Tuning the mean nearest-neighbour distance of K4Sb3 (Cmcm) by share of Sb replaced by P

Runs with PBE in VASP search for the share of Sb replaced by P that brings the mean nearest-neighbour distance of K4Sb3 (Cmcm) to 3.04 Å, within 0.02 Å. At 0, 16.7, 66.7, 83.3 and 100 % a run is possible, and at no other setting.

A first calculation at 100 % returns 2.85 Å. Run one took an extreme setting and fell short. Settings on one side are all that is left. Trying 83.3 % gives 2.94 Å. By a linear estimate, the target lies near 65 %. The next run uses the nearest setting, 66.7 %, and returns 3.05 Å. That is within the tolerance of the target, so the search ends.